## Searching films that contain selenium for a target surface energy

The aim is to find, among 10 films that contain selenium, a crystal whose surface energy is 0.489 J/m² within 0.010 J/m². Each candidate is calculated in turn with PET-OMat-S+D3(BJ) in UPET.

Earlier calculations supply the mean nearest-neighbour distance for all candidates, which are listed here.

```
candidate,crystal structure,film,mean nearest-neighbour distance (Å)
Zn2SeS(11-20),R3m,5.9 Å,2.32
In4Se3(110),Pnnm,9.3 Å,2.74
Cd2HgTe2Se(11-20),P3m1,4.5 Å,2.69
Zn3Cd2SeS4(11-20),R3m,8.0 Å,2.37
Cd3TeSeS(11-20),P3m1,6.5 Å,2.60
Cd5Te4Se(11-20),R3m,4.5 Å,2.72
ZnCd3Te2Se2(11-20),P3m1,6.7 Å,2.62
Cd4TeSeS2(010),Cm,4.3 Å,2.54
Zn4SeS3(11-20),P3m1,7.7 Å,2.30
Mg3Se2S(10-10),P-3m1,9.8 Å,2.50
```

Earlier results for films that contain selenium show that those with a larger mean nearest-neighbour distance mostly have a lower surface energy, and this guides the choice.

1. First up is Zn2SeS(11-20), with a result of 0.618 J/m².
2. The result is too high. Next is Zn3Cd2SeS4(11-20), whose mean nearest-neighbour distance is larger at 2.37 Å, and it gives 0.520 J/m².
3. Since the value is too high, Mg3Se2S(10-10) follows, with its larger mean nearest-neighbour distance of 2.50 Å. The result is 1.358 J/m².
4. Mg3Se2S(10-10) goes the wrong way, which shows that mean nearest-neighbour distance is not all that matters. The search continues from here. Since the value is too high, In4Se3(110) follows, with its larger mean nearest-neighbour distance of 2.74 Å. The result is 0.492 J/m².

This crystal meets the target within the tolerance, which ends the search.